Finding a crystal with a set electron affinity among single layers

Which of 8 single layers has an electron affinity of 5.99 eV, within 0.05 eV? We calculate the electron affinity one candidate at a time with PBEsol in GPAW 26.7.0. Structural relaxation was done beforehand, with PBE.

From earlier calculations, the band gap of each candidate is already known:

```
candidate    band gap (eV)
Ge6Sn2Se5S3          1.023
Mo3Se2S4             1.569
ZrTiSnS6             0.468
ZrSeS                0.407
PtSnS4               1.269
Pt3Se4S2             1.455
Sb4Te2Se3S           0.406
InBiS3               1.655
```

Earlier results for single layers show that those with a larger band gap mostly have a smaller electron affinity. We use this to guide the choice.

For InBiS3, the first crystal calculated, the electron affinity is 4.78 eV. The result is below the target, which points to a crystal with a smaller band gap. For ZrTiSnS6, with a band gap of 0.468 eV, the value obtained is 5.99 eV. That matches the target within the tolerance. This crystal is the one we were looking for.